## Finding a chosen band gap among crystals of space group Cc

Using CP2K with PBE, the band gap is calculated for one of 11 crystals of space group Cc after another, until one comes within 0.10 eV of 3.64 eV. Before these calculations, all structures had been relaxed with PBEsol. For every candidate, the mean atomic mass is known in advance. Here it is:

| candidate | mean atomic mass (u) |
|---|---|
| P2Te2O9 | 35.47 |
| Ga2PbO4 | 58.66 |
| ZnSiS3 | 37.93 |
| Ge2N2O | 37.85 |
| Cu2SnS3 | 57.00 |
| SiSnN2O | 38.16 |
| FeNi2C | 46.31 |
| Mg4Se3S | 45.77 |
| AlAuS3 | 64.03 |
| SiGeN2O | 28.95 |
| SrGa2O4 | 41.58 |

Among crystals of space group Cc, a higher mean atomic mass has mostly gone with a smaller band gap in earlier results. That is a useful guide for picking the next candidate.

The first crystal calculated is SiSnN2O. Its band gap is 2.49 eV. Since the result is below the target, a crystal with a lower mean atomic mass comes next. SiGeN2O, at 28.95 u, gives 3.86 eV. Too high. Moving to a higher mean atomic mass, the next choice is P2Te2O9 (35.47 u), which yields 3.64 eV. So this is the crystal in question, and the search stops after three runs.